I looked for the share of S replaced by Se at which the effective electron mass of ZrSn2S6 (single layer) comes to 0.644 mₑ, within 0.020 mₑ, using r2SCAN in VASP 6.6.1. Runs are possible only at 0, 16.7, 50, 83.3 and 100 %.

The first run, at 0 %, gives 0.729 mₑ. With the first run at the limit of the range giving a value that was too high, every remaining setting lies on one side of it. Next in line was 50 %, which gave 0.578 mₑ. A linear estimate through the last two runs gives about 28 %. 16.7 % is the nearest setting there, with 0.695 mₑ. Between the neighbouring settings 16.7 % and 50 %, the result crosses 0.644 mₑ, but neither one is within the tolerance. So no available setting meets the target. The closest result is 0.695 mₑ, from 16.7 %. Linear interpolation puts 0.644 mₑ at about 31 %.